## Single layers that contain selenium: picking one by its electron affinity

Our task is to find, among 15 single layers that contain selenium, a crystal with an electron affinity of 4.0 eV, within 0.1 eV. Each candidate gets its own r2SCAN calculation in the unnamed code.

The table below collects the band gap of each candidate, as earlier calculations give it.

| candidate | band gap (eV) |
|---|---|
| Bi2Sb4Te6Se3 | 0.8 |
| GaSe | 2.5 |
| ZrSe3 | 1.0 |
| Bi2Sb4TeSe8 | 0.8 |
| MoSe2 | 1.5 |
| Bi2Sb2Te4SeS | 1.0 |
| SnTeSe | 0.4 |
| Zr2SeS3 | 1.2 |
| Zr3SeS5 | 1.3 |
| Sc3AsTe5Se | 0.6 |
| Bi2Sb2Te3Se3 | 0.9 |
| HfTiSe4 | 0.2 |
| HfSe2 | 1.0 |
| Ga2In2Te2SeS | 1.7 |
| W3Te2Se4 | 1.4 |

For single layers that contain selenium, earlier results tell us something useful: when the band gap is larger, the electron affinity is mostly smaller. So we let the band gap steer the search.

Our first calculation, for HfTiSe4, gives an electron affinity of 5.4 eV.

Too high. We move to a larger band gap and take MoSe2, whose band gap is 1.5 eV. It gives 4.0 eV.

So this is the crystal we are looking for, and we stop after two runs.